### A search among crystals of space group Cm for a given maximum zone-centre phonon frequency without LO shift

Among 10 crystals of space group Cm, a crystal is sought whose maximum zone-centre phonon frequency without LO shift is 167.04 cm⁻¹, to within 10.00 cm⁻¹. For this purpose the maximum zone-centre phonon frequency without LO shift is calculated candidate by candidate with PBE+D3(BJ) using the unnamed plane-wave code.

Earlier calculations provide the volume per atom for every candidate. These values are collected in the following table.

| candidate | volume per atom (Å³) |
|---|---|
| GaIn3Se4 | 28.083 |
| Al2SbBr | 27.780 |
| Sn2SeS3 | 23.364 |
| WMo3S8 | 17.261 |
| In2SbBr | 32.893 |
| Bi2Sb2Te3Se3 | 29.875 |
| Ga2In2TeSe3 | 28.197 |
| W3SeS5 | 17.837 |
| SiGeP2 | 19.457 |
| Ga2SbBr | 28.425 |

Among crystals of space group Cm, earlier results indicate that the maximum zone-centre phonon frequency without LO shift is mostly lower where the volume per atom is larger. The candidates are selected with this in mind. For the first candidate, Al2SbBr, the calculation gives 382.68 cm⁻¹. To lower the result, a crystal with a larger volume per atom is required, and In2SbBr, with 32.893 Å³, is selected. It gives 173.27 cm⁻¹. Since this value lies within the tolerance, the crystal is identified as the one that was sought, two runs having been made in all.